Matching a desired work function across films with (110) faces

The question here is which of 9 films with (110) faces has a work function of 5.91 eV, within 0.10 eV, with the work function calculated for one candidate at a time at the r2SCAN+D3(BJ) level in the unnamed plane-wave code. The table below lists the mean nearest-neighbour distance of each candidate, taken from earlier calculations.

```
candidate        crystal structure    film  mean nearest-neighbour distance (Å)
HfCd(110)                   P4/nmm   6.4 Å                                 3.01
LiAl(110)                    Fd-3m  15.7 Å                                 2.70
Hf2AlPt2Sb(110)              I-42d   8.8 Å                                 2.60
Ti4Al5Ag(110)               P4/mmm   8.0 Å                                 2.75
Zr3Si(110)                  P4_2/n   7.7 Å                                 2.75
IrO2(110)                   rutile  12.6 Å                                 1.95
LaSe(110)                rock salt  12.8 Å                                 2.99
AuO(110)                    P2_1/c  10.9 Å                                 2.01
TiSi2(110)                    Fddd   6.2 Å                                 2.38
```

For films with (110) faces, earlier results show that the mean nearest-neighbour distance and the work function mostly move in opposite directions, with a larger mean nearest-neighbour distance usually coinciding with a smaller work function, and the search made use of this. Calculated first, LaSe(110) has a work function of 2.25 eV. Since the target is undershot, the next candidate is AuO(110), whose mean nearest-neighbour distance is smaller at 2.01 Å, and it returns 6.44 eV. The value lies above the target, which points to a candidate whose mean nearest-neighbour distance is larger. For TiSi2(110), with 2.38 Å, the result is 4.89 eV. Taken together, the results obtained so far and the rule that guided the search place the desired crystal at a mean nearest-neighbour distance between 2.01 Å and 2.38 Å, yet none of the untried candidates falls within that window. The closest value came from AuO(110), at 6.44 eV.